### Picking out one of the films that contain iron by its maximum atomic spin moment

We're looking among 8 films that contain iron for one with a maximum atomic spin moment of 1.8 μB, to within 0.1 μB. We work through them one by one, using vdW-DF-C09 in SIESTA. All structures had already been relaxed with PBEsol before these calculations. From earlier calculations we already know the density of states near the Fermi level for every candidate. The table lists them.

| candidate | crystal structure | film | DOS within 0.2 eV of the Fermi level (states/eV per atom) |
|---|---|---|---|
| FeMoSi2(001) | P2_1 | 4.7 Å | 0.90 |
| LaFeSi(100) | P4/nmm | 6.1 Å | 1.02 |
| FeNi(001) | C2/m | 12.8 Å | 0.90 |
| Fe2O3(10-11) | R-3c | 7.8 Å | 0.68 |
| FeGe(10-10) | P6/mmm | 5.7 Å | 0.68 |
| Al5Fe2Ni7(110) | – | 14 Å, Fe at the surface | 0.65 |
| FeNi3(111) | Cu3Au type | 8.1 Å | 0.83 |
| Mn3Fe3Sn2(0001) | – | 8 Å, Fe at the surface | 0.99 |

Earlier results for films that contain iron show that those with a higher density of states near the Fermi level mostly have a smaller maximum atomic spin moment. We can use that to guide the choice.

First up is Fe2O3(10-11): 2.6 μB.

Too high. Next is FeMoSi2(001), whose density of states near the Fermi level is higher at 0.90 states/eV per atom, and it gives 1.8 μB.

So the search stops here: this crystal is the one, found after two runs.